Among 15 crystals that contain tellurium, I look for one whose longitudinal speed of sound is 4.4 km/s within 0.1 km/s. Each candidate gets its own PET-OMAD-S calculation in UPET.

I start from the known mean atomic mass of the candidates, listed here.

| candidate | structure | mean atomic mass (u) |
|---|---|---|
| HgSnTeSe | R3m | 131.47 |
| Zn5Te3Se2 | R3m | 86.76 |
| Zn2TeSe | R-3m | 84.33 |
| AlInTe2 | I4/mcm | 99.25 |
| Zn3CdTeS3 | P3m1 | 66.54 |
| HgZnTe2 | P6_3mc | 130.29 |
| Ba2ZnTeO6 | Fm-3m | 56.36 |
| ZnCd3TeSe2S | Cm | 90.03 |
| KYTe2 | R-3m | 95.80 |
| ZnCuAgSnTe4 | Aem2 | 108.24 |
| Ca3PbTe4 | Pm-3m | 104.73 |
| LiZnPTeSe3 | P1 | 66.83 |
| CdHg2Te3 | I-4m2 | 149.40 |
| Ge2SnPbBi4Te10 | P1 | 143.50 |
| HgPbTeS | Pmm2 | 141.86 |

The choice follows what earlier results show for crystals that contain tellurium, namely that the longitudinal speed of sound tends to fall as the mean atomic mass rises.

For LiZnPTeSe3, the first candidate, the longitudinal speed of sound comes out as 2.9 km/s. Below the target. A crystal with a lower mean atomic mass comes next, Ba2ZnTeO6 with 56.36 u, giving 5.5 km/s. Linear estimate from the last two runs: a mean atomic mass of about 60.79 u. Of those left, Zn3CdTeS3 (66.54 u) is nearest and gives 4.4 km/s. This is the crystal I was looking for, so the search ends here.